### Biaxial strain in the (001) plane as a control on the volume per atom of Sr2CaMgCu4Sb4 (C2/m)

We ask at which biaxial strain in the (001) plane the volume per atom of Sr2CaMgCu4Sb4 (C2/m) reaches 23.116 Å³, within 0.030 Å³, and answer this with PBEsol calculations in the unnamed plane-wave code. No settings other than -1, -0.5, 0, +0.5 and +1 % were considered in the runs.

The first run, at 0 %, gives 22.804 Å³. The current value is too low, and the physics offers a clear guide here: stretching a crystal usually gives it more volume. Following this, the search turns to +1 %, where the value is 23.131 Å³. The value falls within the tolerance, and the search stops here, having used two runs.